# Setting the density of PbSe (rock salt) by varying the biaxial strain in the (001) plane

We ask at which biaxial strain in the (001) plane the density of PbSe (rock salt) reaches 7.813 g/cm³, within 0.020 g/cm³. We answer this with PBE calculations in Quantum ESPRESSO. Calculations are available only at -1.6, -0.8, 0, +0.8 and +1.6 %.

The initial setting is 0 %. It yields 7.927 g/cm³. The result to date is too high. The next step follows from the fact that stretching a crystal usually lowers its density. Setting +1.6 % gives 7.706 g/cm³. A straight line through the last two runs reaches the target near +0.83 %. The nearest available setting is +0.8 %. It gives 7.815 g/cm³. It matches 7.813 g/cm³ within the tolerance. The search ends after three runs.